Using VASP at the r2SCAN level, I search for the strain along [001] under uniaxial stress that brings the volume per atom of Nb2AsP (Cm) to 16.647 Å³, with a tolerance of 0.010 Å³. The settings available to me were -1.5, 0, +1.5 and +3 %, and I have no results in between.

A first calculation at 0 % results in 16.739 Å³. At this point my result was too high. It is known that stretching a crystal usually gives it more volume, so the next setting I chose was -1.5 %, and it yielded 16.649 Å³. The result agrees with 16.647 Å³ within the tolerance, which concluded the search. In total I made two runs.